Selecting one of the crystals that contain nitrogen by its bulk modulus

Which of 10 crystals that contain nitrogen reaches a bulk modulus of 210 GPa, within 10 GPa? To answer this, I computed the bulk modulus of one candidate at a time with PBEsol in the unnamed code.

Table 1 lists the volume per atom of each candidate, taken from earlier calculations.

```
candidate   structure  volume per atom (Å³)
Sc2GaIn2N5         Cm                11.399
ZrTiNb2N4        P4mm                10.579
Ta4Se3SN4        I4mm                13.384
Si3Ge2SnN8       C2/m                 9.638
WMoN2            Pmm2                 9.984
Y2Sc5InN8      P4/mmm                12.190
Mg2ZnC3N6        C2/m                10.729
LaN          wurtzite                21.305
WMo5N6           C2/m                 9.807
V2AlN        P6_3/mmc                11.408
```

For crystals that contain nitrogen, previous results indicate that the bulk modulus is mostly lower when the volume per atom is larger. This guided my selection.

1. I began with ZrTiNb2N4 and found a bulk modulus of 302 GPa.
2. With the result too high, I selected Ta4Se3SN4, which has a larger volume per atom of 13.384 Å³. It yielded 204 GPa.

This agrees with 210 GPa within the tolerance, so no further candidates needed to be examined.